# Finding the biaxial strain in its plane that gives NbReTe2S2 (single layer) the wanted film height

The question is simple to state: what biaxial strain in its plane gives NbReTe2S2 (single layer) a film height of 3.371 Å, to within 0.005 Å? Calculations with PBE in CP2K 2026.2 provide the answer. I can only run the calculation at the following settings: 0, +1.2, +2.4 and +3.6 %.

I start with a run at 0 % and obtain 3.470 Å. At the extreme setting I started from, the result was too high. With just one direction left open, +1.2 % is next, and it gives 3.436 Å. From the last two runs, a straight line suggests about +3.5 %. I take +3.6 %, the nearest available setting, which gives 3.371 Å. This is within the tolerance, so the search ends here.

To close, I list the runs described above in the table below, kept in the order in which I ran them.

| strain (%) | height (Å) |
|---|---|
| 0 | 3.470 |
| 1.2 | 3.436 |
| 3.6 | 3.371 |